The aim here is to find the share of Cl replaced by S at which YCl (sheet) has a density of states near the Fermi level of 1.11 states/eV per atom, within 0.01 states/eV per atom. The calculations use r2SCAN in GPAW 26.7.0. Runs exist for 0, 5.56, 12.5 and 25 % and for no other settings.

Starting at 25 %, we get 0.82 states/eV per atom. At the end of the range, the first run gave a value that is too low. That leaves settings on one side only. Next is 12.5 %, which gives 0.93 states/eV per atom. Still short of the target, though moving the right way. Going on to 5.56 % gives 1.01 states/eV per atom. Since the last step helped but not enough, we push on to 0 %, which gives 1.11 states/eV per atom. It is within the tolerance, so the search is done after four runs.